Which of 9 crystals of space group I-42d that contain tellurium has a lattice parameter c of 12.051 Å, within 0.030 Å? To find out, the lattice parameter c is calculated with LDA in SIESTA 5.4.2, one candidate at a time.

The mean atomic mass of every candidate is already known and listed below.

```
candidate,mean atomic mass (u)
GaCuTe2,97
LiAlTe2,72
GaAgTe2,108
AlAuTe2,120
TlCuTe2,131
InCuTe2,108
GaAuTe2,130
HgCdTe2,142
AgInTe2,119
```

Among crystals of space group I-42d that contain tellurium, a higher mean atomic mass has mostly gone with a larger lattice parameter c in earlier results, and the search uses this to pick candidates.

Calculated first, LiAlTe2 yields a lattice parameter c of 11.708 Å.

The value falls short, which calls for a higher mean atomic mass. Next comes GaAgTe2, with 108 u, and it yields 12.063 Å.

This crystal meets the target, and the search stops here.